Which strain along [010] under uniaxial stress gives Hf5W3Si6Ge2 (Pmm2) a uniaxial stress of −1.033 GPa, allowing 0.300 GPa? The answer comes from calculations with PBEsol, run in VASP 6.6.1. Runs can only be done at -2.4, -1.2, +1.2 and +2.4 %. Nothing in between is available.

At −2.4 %, the first calculation yields −2.329 GPa. We know that more stretching needs more tensile stress. With the value so far too low, the next setting to try is +1.2 %. It gives 1.621 GPa. A straight line through the two latest runs crosses the target at about −1.2 %. The run at −1.2 %, nearest to this, gives −1.134 GPa. This lies within the tolerance, and the search ends.

The table lists all runs described above, in the order in which they were made.

| strain (%) | uniaxial stress (GPa) |
|---|---|
| −2.4 | −2.329 |
| 1.2 | 1.621 |
| −1.2 | −1.134 |